# Pressure as a means of adjusting the minimum direct gap of BN (zinc blende)

Calculations with PW91 in VASP were used to find the pressure at which BN (zinc blende) has a minimum direct gap of 8.91 eV, within 0.01 eV. The calculations are limited to 0, 4, 8, 12 and 16 GPa.

At 16 GPa, the first calculation gave 9.00 eV. The search began at an extreme setting. That run gave a value above the target. All remaining candidates therefore lie on one side. The next run, at 8 GPa, gives 8.91 eV. This meets the tolerance. In total, the search required two runs.